Choosing among crystals that contain germanium by formation energy

Exercise: which of 10 crystals that contain germanium has a formation energy of 0.3929 eV/atom, within 0.0400 eV/atom? The formation energy is calculated with PBE in VASP 6.6.1, one candidate at a time. Each candidate's volume per atom is known from earlier calculations and is shown in the table.

| candidate | volume per atom (Å³) |
|---|---|
| GeSn2P4 (P2_1/m) | 28.2 |
| Zr2GeSn2C3 (Cmm2) | 19.4 |
| Sm3Fe9SiGe9 (Cm) | 15.5 |
| ZrGeS3O (Amm2) | 19.0 |
| TiGe (zinc blende) | 25.0 |
| Si6Ge9Sn (P3m1) | 23.1 |
| CdGeN2 (P2_1/c) | 14.5 |
| Ta12Ga3Ge (Fm-3) | 17.5 |
| Ti3Co3SiGe2 (P-6) | 13.5 |
| Ge2Sn5C3 (Imm2) | 20.9 |

To choose, we look at earlier results for crystals that contain germanium. There, a higher formation energy mostly goes with a larger volume per atom.

Start with CdGeN2. Its formation energy is 0.1143 eV/atom.

The value falls short of the target. Next is Ta12Ga3Ge, with a larger volume per atom, namely 17.5 Å³. The calculation gives -0.0902 eV/atom.

The value for Ta12Ga3Ge went away from the target. The volume per atom is clearly not the only factor. The search continues. We are too low. A crystal with a larger volume per atom should help. Si6Ge9Sn has 23.1 Å³ and gives 0.0575 eV/atom.

Too low. We move to a larger volume per atom and choose TiGe (25.0 Å³). This gives 0.4204 eV/atom.

This crystal meets the target of 0.3929 eV/atom. We stop after four runs.